Biaxial strain in the (001) plane required for a target band gap in ZrHfO4 (P-4m2)

The biaxial strain in the (001) plane at which the band gap of ZrHfO4 (P-4m2) reaches 5.7 eV, within 0.1 eV, is sought by calculations with G0W0@LDA in ABINIT. The geometries used here were obtained from an earlier relaxation with PBE. Runs are possible only at the following settings: -1.6, -0.8, 0, +0.8 and +1.6 %.

The search is started at 0 %, where 6.0 eV is obtained. The value exceeds the target. Since the direction is not known from a single run, a second run is made at +1.6 %, giving 5.7 eV. The tolerance is met, and the search is concluded after two runs.